Finding the biaxial strain in the (0001) plane that gives WMoSe4 (P-6m2) its wanted volume per atom

We ask at which biaxial strain in the (0001) plane the volume per atom of WMoSe4 (P-6m2) reaches 20.023 Å³, within 0.050 Å³, and answer this with calculations using GFN1-xTB in tblite. Runs are available at -1, 0, +1 and +2 % and at no other settings.

A first run at 0 % returns 19.350 Å³. The current result is too low, and stretching a crystal usually gives it more volume. The next run therefore uses +2 % and yields 20.021 Å³. With this result inside the tolerance, the search concludes.